The workflow calculates the transverse speed of sound of 15 crystals of four elements, one at a time. It stops when a result lies within 0.1 km/s of 4.4 km/s. The calculations use PET-MAD-S 1.6+D3(BJ) in UPET. Earlier calculations give the volume per atom for every candidate. They are listed below.

```
candidate,volume per atom (Å³)
Rb2B2SeS5 (P2_1),23.2
MgZnCd4Te6 (Cm),33.1
Ga2Cu2SeS3 (C2),19.1
Y2Sc3In2N7 (Imm2),12.5
Mg2HgTe2Se (Imm2),31.4
CdCu2SiSe4 (I-42m),22.0
Sc4AlGa3N8 (Cm),10.1
Ba5Sr3Zn4S12 (Pm),25.1
K2Ca2BrCl5 (Cmmm),31.2
Al2GaIn2Sb5 (Imm2),30.9
Ga2In2Sb3P (C2),28.8
Hf3SiGe2N8 (Pm),13.9
AlGa3In3P7 (R3m),22.3
Al2B3As2P3 (Cm),15.3
AlAgTeSe (I2_12_12_1),27.0
```

For crystals of four elements, earlier results show a trend. Where the volume per atom is larger, the transverse speed of sound is mostly lower. The choice of candidates follows this trend.

The search starts with Hf3SiGe2N8. The result is 2.2 km/s. This result is too low. The next candidate therefore has a smaller volume per atom. It is Sc4AlGa3N8, with a volume per atom of 10.1 Å³. Its result is 5.2 km/s. A straight line through the last two results puts the target at a volume per atom of about 11.1 Å³. Among the remaining candidates, Y2Sc3In2N7 comes nearest, at 12.5 Å³. It gives 4.4 km/s. The calculation for Y2Sc3In2N7 yields 4.4 km/s, which satisfies the target. No further candidates are needed. The search used three runs.